Screening crystals of space group Cmmm for a target density of states at the Fermi level

Target: a density of states at the Fermi level of 1.753 states/eV per atom, within 0.060 states/eV per atom, among 11 crystals of space group Cmmm. Each candidate is calculated in turn with PBE in CP2K. Each candidate's mean nearest-neighbour distance, as obtained in earlier calculations, is given in the table.

```
candidate,mean nearest-neighbour distance (Å)
NbPSe4,2.57
VW,2.65
NbBiSe4,2.65
TiTa,2.84
NbSbSe4,2.63
TiMo,2.68
ZrTa,2.95
Nb2S5,2.39
HfTa,2.96
NbMo,2.79
NbW,2.80
```

For crystals of space group Cmmm, earlier results show mean nearest-neighbour distances and densities of states at the Fermi level rising together in most cases, and the choice of candidates follows this.

1. First, VW is calculated: 0.936 states/eV per atom.
2. Since the value falls short of the target, ZrTa follows, with a larger mean nearest-neighbour distance (2.95 Å) and a result of 1.684 states/eV per atom.
3. Too low, so we move to a larger mean nearest-neighbour distance: HfTa, with 2.96 Å, gives 1.735 states/eV per atom.

This lies within tolerance, so this crystal is the one sought.